I am searching for the share of N replaced by As that brings the band gap of BN (zinc blende) to 2.12 eV, within 0.30 eV. Each run is a GFN1-xTB calculation in tblite. Runs are possible at 0, 25, 50, 75 and 100 % and at no other setting.

The first run, at 100 %, gives 1.25 eV. My starting point was already at the end of the range, and the result there was too low. That leaves only one direction to go, so the next run was 50 %, which gave 2.05 eV. Good enough: the result is within tolerance, and I made two runs in total.